### Matching a desired maximum atomic spin moment within films that contain platinum

A crystal with a maximum atomic spin moment of 2.065 μB, within 0.090 μB, is sought among 12 films that contain platinum. One candidate at a time is calculated with WC in FLEUR. Structure relaxation had been done separately with PBE. Previous calculations give the density of states near the Fermi level of all candidates. They are shown in the following table.

```
candidate        crystal structure                     film  DOS within 0.2 eV of the Fermi level (states/eV per atom)
Ni2Pd3Pt5(101)                   –  11 Å, Ni at the surface                                                       1.96
CoNiPt(001)                      –  13 Å, Pt at the surface                                                       1.27
MnPt3(111)              Cu3Au type                   11.3 Å                                                       0.93
Ni3Pt(111)              Cu3Au type                    4.2 Å                                                       1.86
Co2Ni2AuPt(001)                  –  13 Å, Au at the surface                                                       1.31
FeCo2Pt(110)                     –   8 Å, Pt at the surface                                                       1.05
Co2Ni2PdPt(001)                  –  13 Å, Pd at the surface                                                       1.29
NiPdPt2(110)                  Pmmm                    8.9 Å                                                       1.73
Co2PdPt(110)                  Pmmm                    6.5 Å                                                       1.21
CoPt(101)                   P4/mmm                   13.1 Å                                                       1.21
Fe2NiPt3(001)                 P2/m                    6.6 Å                                                       1.13
AlCo2Ni2Pt(001)                  –  13 Å, Al at the surface                                                       1.16
```

We rely on a trend found in earlier results for films that contain platinum. A higher density of states near the Fermi level there mostly comes with a smaller maximum atomic spin moment. This trend informs which candidate to try. The search starts with FeCo2Pt(110), which gives 2.804 μB. The value lies above the target. The next choice is Co2Ni2AuPt(001), with a higher density of states near the Fermi level of 1.31 states/eV per atom. It gives 1.884 μB. The last two results, joined by a straight line, point to a density of states near the Fermi level of about 1.26 states/eV per atom. CoNiPt(001) is nearest among those left (1.27 states/eV per atom) and gives 1.943 μB. The value lies below the target. The next choice is Co2PdPt(110), with a lower density of states near the Fermi level of 1.21 states/eV per atom. It gives 2.047 μB. This crystal meets the target within the tolerance. The search is complete.